Among 12 crystals that contain titanium, we are looking for one with a maximum zone-centre phonon frequency without LO shift of 253.69 cm⁻¹, within 20.00 cm⁻¹. We compute the maximum zone-centre phonon frequency without LO shift for one crystal after another, using WC in SIESTA.

Earlier calculations give us the volume per atom of every candidate, as listed here:

| candidate | structure | volume per atom (Å³) |
|---|---|---|
| ZrTiPb2O6 | P4/mmm | 13.3 |
| BaTiSe3 | P4mm | 25.1 |
| Ba2TiPbO6 | Fm-3m | 14.1 |
| CaTiO3 | cubic perovskite | 11.4 |
| BaTi2SnO6 | Amm2 | 12.8 |
| TiPd3 | Cu3Au type | 14.5 |
| Sr3ZrTi2O9 | P-3m1 | 12.6 |
| TiO2 | rutile | 10.4 |
| Li3Ti | Cu3Au type | 17.5 |
| HfTiPb2O6 | Amm2 | 13.4 |
| TiAl3 | Cu3Au type | 15.5 |
| TiAl | P4/mmm | 15.9 |

Earlier results give a useful rule for crystals that contain titanium: where the volume per atom is larger, the maximum zone-centre phonon frequency without LO shift is mostly lower. We let this guide the choice.

We begin with Ba2TiPbO6. The calculation gives 739.97 cm⁻¹.

The result exceeds the target, so a larger volume per atom is needed. BaTiSe3 has 25.1 Å³ and gives 259.88 cm⁻¹.

That matches the target of 253.69 cm⁻¹, and we can stop after two runs.